Question: which thickness of a film with (001) faces gives FeNi (Pmma) a mean nearest-neighbour distance of 2.4724 Å, within 0.0020 Å? It is answered by runs with PET-OMat-S in UPET 0.3.1. Only the following settings are available: 4.3, 8.6, 12.9 and 17.2 Å.

At 4.3 Å, the first run gives 2.4348 Å.

Result of the first run: too low, at an extreme setting. That leaves the settings on one side only. Next: 12.9 Å, which gives 2.4655 Å.

Further in the same direction, at 17.2 Å, the result is 2.4724 Å.

Since this lies within the tolerance of the target value, no further runs are needed.